# Finding the biaxial strain in the (11-20) plane at which BaGaGeH (P3m1) reaches a target density

At which biaxial strain in the (11-20) plane does the density of BaGaGeH (P3m1) reach 5.12 g/cm³, within 0.02 g/cm³? This question is answered by calculations with PBE+D3 in CP2K. Each run must use one of the following settings: 0, +1.5, +3 and +4.5 %.

We begin at 0 % and obtain 5.38 g/cm³. Because the current value is too high and stretching a crystal usually lowers its density, the setting is moved accordingly. The run at +1.5 % gives 5.25 g/cm³. A straight line through the last two runs reaches the target at about +3.0 %. The nearest available setting is +3 %, which gives 5.12 g/cm³. This result lies within the tolerance of the target, and the search ends here.